# Search among crystals that contain aluminium for a prescribed minimum direct gap

The search concerns which of 10 crystals that contain aluminium has a minimum direct gap of 1.81 eV to within 0.10 eV. Candidates are evaluated one by one using PBEsol+U in VASP 6.6.1. The crystal structures were not relaxed in these calculations but taken from a prior relaxation with PBEsol. The mean atomic mass of each candidate, known beforehand, is listed below.

```
candidate	mean atomic mass (u)
LuAl2GaO6 (Cm)	39.5
Zn3AlInO6 (R3m)	39.4
Al2AsPO8 (I-4)	24.0
Sr2NbAlO6 (P4/mmm)	39.1
Ba2NbAlO6 (P4/mmm)	49.1
Al3NO3 (R-3m)	20.4
AlCuSn2P4 (I-4)	56.5
Zn2AlIn3O8 (R-3m)	45.0
Sc3Zn2AlO8 (R-3m)	30.0
Zn2AlGa3O8 (R-3m)	35.4
```

The choice of candidates is guided by earlier results for crystals that contain aluminium, in which those with a higher mean atomic mass mostly show a smaller minimum direct gap. The search begins with LuAl2GaO6, for which a minimum direct gap of 3.22 eV is calculated. The result lies above the target, and the next candidate is therefore Ba2NbAlO6, whose mean atomic mass is higher at 49.1 u. A value of 0.72 eV is obtained. From a straight line through the two most recent results, a mean atomic mass of about 44.9 u is expected to meet the target. Zn2AlIn3O8 (45.0 u) comes closest among those left and gives 1.72 eV. This crystal is therefore the one sought, and the search was ended after three runs.